### Dependence of the density of LaLuAl2O6 (I-42m) on biaxial strain in the (100) plane

The question is at which biaxial strain in the (100) plane the density of LaLuAl2O6 (I-42m) comes to 7.71 g/cm³ to within 0.02 g/cm³. It is answered by calculations with PBEsol in the unnamed plane-wave code. Only the settings -2.4, -1.2, 0, +1.2 and +2.4 % are available for the calculations.

The first run is made at -1.2 % and gives 7.58 g/cm³. The current result is too low. It is known that stretching a crystal usually lowers its density, so the search moves to -2.4 %, where the value is 7.70 g/cm³. With this result inside the tolerance, the search is concluded.